The aim is to find the pressure at which the minimum direct gap of NaLiMg2F6 (Amm2) reaches 7.867 eV, within 0.040 eV. Calculations with MS2 in GPAW 26.7.0 are used to answer this. The calculations used crystal structures that had been relaxed beforehand with r2SCAN. The choice is limited to 0, 2.5, 5 and 10 GPa, because runs were possible only at these settings.

Starting at 0 GPa gives a value of 7.632 eV. With the first run at the limit of the range and its value too low, only the settings on the far side were left to try. 5 GPa came next and gave 8.042 eV. From a straight line through the last two runs, the target should be reached near 2.9 GPa. The run at 2.5 GPa, the nearest available setting, gives 7.845 eV. The result lies close enough to 7.867 eV to count as a match, and the search stopped here.